To see where the work function of ReWMoS6 (single layer) comes to 4.34 eV within 0.02 eV, I varied the strain along the line at right angles to a shortest lattice vector under uniaxial stress and calculated each case with r2SCAN in VASP. Any run I do has to be at one of -2.4, -1.2, 0, +1.2 and +2.4 %, as no other settings are possible.

The first calculation was at -2.4 %. It came out at 4.08 eV. The value from my first run was too low, and that run had used the last setting available in that direction. That left one side only, so I tried 0 % and got 4.33 eV. That falls within the tolerance, so I did not need further runs. It took two runs in all.